### Target volume per atom within crystals of space group P4/nmm

The task is to find, among 11 crystals of space group P4/nmm, one whose volume per atom is 29.1 Å³ within 0.6 Å³. Calculations use MACE-MPA-0 in MACE 0.3.16, one crystal at a time. The table gives the known mean atomic mass for every candidate.

| candidate | mean atomic mass (u) |
|---|---|
| AlCoGe | 52.8 |
| ZrSiO | 45.1 |
| Zr2CN | 52.1 |
| TaMo | 138.4 |
| TiWSi4 | 57.3 |
| ZrSiS | 50.5 |
| LaFePS | 64.4 |
| SrPd2As2 | 90.1 |
| PbIF | 117.7 |
| NdSbTe | 131.2 |
| ZrSiSe | 66.1 |

Guide for crystals of space group P4/nmm, from earlier results: a higher mean atomic mass mostly comes with a larger volume per atom.

Calculated first, ZrSiS has a volume per atom of 16.8 Å³. That is too low, so a crystal with a higher mean atomic mass is next: PbIF, at 117.7 u. It gives 29.4 Å³. This crystal is the one looked for, found after two runs.